**Tuning the volume per atom of AlRu (CsCl type) by biaxial strain in the (110) plane**

Target: a volume per atom of 13.418 Å³ for AlRu (CsCl type), within 0.030 Å³. Calculations with LAK in VASP search over biaxial strain in the (110) plane. Available settings for runs: -1.6, -0.8, 0, +0.8 and +1.6 %, and none in between.

At 0 %, the result is 13.553 Å³.
Because stretching a crystal usually gives it more volume, a value that is too high points to -0.8 %. That setting gives 13.413 Å³.
That meets the target of 13.418 Å³ within tolerance. The search stops here, after two runs.
Interpolation between the runs gives about -0.771 % for exactly 13.418 Å³.